Runs with SCAN in GPAW 26.7.0 are made on 9 crystals that contain iron, one candidate at a time, to find one with a density of states near the Fermi level of 0.31 states/eV per atom to within 0.02 states/eV per atom. These runs used structures relaxed previously with PBE. Known values of mean atomic mass for all candidates:

```
candidate	structure	mean atomic mass (u)
FeGe	NiAs type	64.2
FePd	P4/mmm	81.1
Mn3GaFe3Bi	P-6m2	76.4
FeGe	P2_13	64.2
Al3GaFeNi3	P4mm	47.8
FePt	CsCl type	125.5
Li2FeCoP2	P-4m2	31.8
FeCo	CsCl type	57.4
FePt	P4/mmm	125.5
```

Earlier results for crystals that contain iron show that those with a higher mean atomic mass mostly have a higher density of states near the Fermi level, which guides the choice here.

1. First up is FePt (P4/mmm), which gives 0.60 states/eV per atom.
2. Since that is too high, FePd is run next for its lower mean atomic mass (81.1 u). It gives 0.60 states/eV per atom.
3. That is too high, so a crystal with a lower mean atomic mass is next: Al3GaFeNi3, whose mean atomic mass is 47.8 u. It gives 0.54 states/eV per atom.
4. Too high. Moving to a lower mean atomic mass, we try Li2FeCoP2 (31.8 u), which gives 0.22 states/eV per atom.

No match found over four runs. The search rule, taken with the results to date, points to a mean atomic mass between 31.8 u and 47.8 u for the crystal we are after. None of the candidates not yet tried lies in that interval. The closest was Li2FeCoP2, at 0.22 states/eV per atom.